### Search over biaxial strain in the (0001) plane for a target density of SnS2 (CdI2 type)

The task is to find the biaxial strain in the (0001) plane at which SnS2 (CdI2 type) has a density of 4.48 g/cm³, within 0.01 g/cm³. The calculations use r2SCAN+D3(BJ) in GPAW. Runs are possible only at -1, -0.5, 0, +0.5 and +1 %.

At 0 %, the first calculation gives 4.42 g/cm³. So far the value is too low. It is known that stretching a crystal usually lowers its density. This points to -0.5 % as the next setting. The result is 4.45 g/cm³.

By a straight line through the last two results, the target lies at about -1.00 %. The nearest setting available is -1 %. There the result is 4.48 g/cm³. This meets the target of 4.48 g/cm³. The search took three runs.

All runs are listed below in the order they were made.

| strain (%) | density (g/cm³) |
|---|---|
| 0 | 4.42 |
| -0.5 | 4.45 |
| -1 | 4.48 |